# Search over pressure for a target band gap in BaTe (rock salt)

At which pressure does the band gap of BaTe (rock salt) reach 2.40 eV, within 0.01 eV? Calculations with G0W0@PBE in VASP answer this question. Structural relaxation preceded the calculations and was done with PBEsol. Calculations can only be run at 0, 0.5, 1 and 2 GPa.

Starting at 0 GPa, the calculation yields 2.48 eV. Because the opening run already used the outermost setting and came out too high, the search could move in one direction only. The next run used 1 GPa, with the result 2.39 eV. The target of 2.40 eV is met within the tolerance, and no further runs are needed.